Finding the biaxial strain in the (100) plane that gives ReMoP2Cl2 (Cm) the wanted mean nearest-neighbour distance

At which biaxial strain in the (100) plane does the mean nearest-neighbour distance of ReMoP2Cl2 (Cm) reach 2.390 Å, within 0.001 Å? I answer this question with PBE+D3(BJ) calculations in VASP 6.6.1. The settings at which I am able to carry out runs are -4.5, -3, -1.5 and 0 %.

I start with a run at 0 % and obtain 2.403 Å. My result is too high at this point. Since stretching a crystal usually moves its atoms apart, the next setting should be -1.5 %. It gives 2.398 Å.

From the last two runs, a straight line suggests about -3.9 %. I take -4.5 %, the nearest available setting, which gives 2.390 Å. This is within the tolerance, so the search ends here.